Tuning the Debye temperature of Si (diamond) by share of Si replaced by C

At which share of Si replaced by C does Si (diamond) have a Debye temperature of 876 K, within 80 K? This is determined with PET-OMat-S calculations in UPET 0.3.1. Only the following settings are available for runs: 0, 37.5, 62.5, 75 and 100 %.

Run 1 is at 75 %: 1399 K.

The result exceeds the target. A second run at 37.5 %, to find the direction, gives 919 K.

The search ends at 37.5 %: 919 K meets 876 K, after two runs.